Goal: find the biaxial strain in the (001) plane that brings the in-plane stress of NiSi (Pnma) to 5.7 GPa, give or take 0.6 GPa. Method: MACE-MPA-0, code: MACE. Calculations can be done at -2.4, -1.2, +1.2 and +2.4 %, and at no other setting.

The first run, at +1.2 %, gives 2.9 GPa.

Our last value was too low, and since more stretching needs more tensile stress, we know where to look next. The run at +2.4 % gives 5.3 GPa. This is close enough to the target of 5.7 GPa, and the search stops after two runs.